Target volume per atom of In3Sb2P (I4/mmm) and the corresponding pressure

The task is to find the pressure at which the volume per atom of In3Sb2P (I4/mmm) reaches 26.105 Å³, to within 0.070 Å³. Calculations with PBE in VASP are used to answer it. Only the settings 0, 1, 2 and 3 GPa are available for calculation.

Starting at 0 GPa, the value obtained is 26.591 Å³. The value so far is too high. Since pressure lowers the volume per atom, the next setting is 1 GPa, on the side this indicates. It gives 26.099 Å³.

This is within tolerance of the target, so the search ends after two runs. Interpolated between runs, the setting for exactly 26.105 Å³ is approximately 0.99 GPa.